Finding the strain along [010] under uniaxial stress that gives FeOsSb3As (Pm) a chosen uniaxial stress

The question is this. At what strain along [010] under uniaxial stress does the uniaxial stress of FeOsSb3As (Pm) reach -5.36 GPa, within 0.50 GPa? We answer it with PBE calculations in CP2K 2026.2. Calculations can be run at -3, -1.5, +1.5 and +3 %, and at no other setting.

Run one, at -1.5 %, returns -2.63 GPa.
So far the value is too high. Since more stretching needs more tensile stress, the search moves to -3 %. The result is -5.67 GPa.
This is within the tolerance, so the search ends.
An interpolation between the runs puts the exact value of -5.36 GPa at roughly -2.85 %.